MgSiO3 (R-3): the biaxial strain in the (11-20) plane that gives a volume per atom of 9.25 Å³ within 0.04 Å³ is sought. Each run uses PBEsol in VASP. Only -3, -1.5, 0, +1.5 and +3 % are open for calculation.

Starting at 0 %: 8.84 Å³. As stretching a crystal usually gives it more volume, a value that is too low calls for a step toward +3 %. That run gives 9.23 Å³. 9.23 Å³ at +3 % is within tolerance. Search closed after two runs.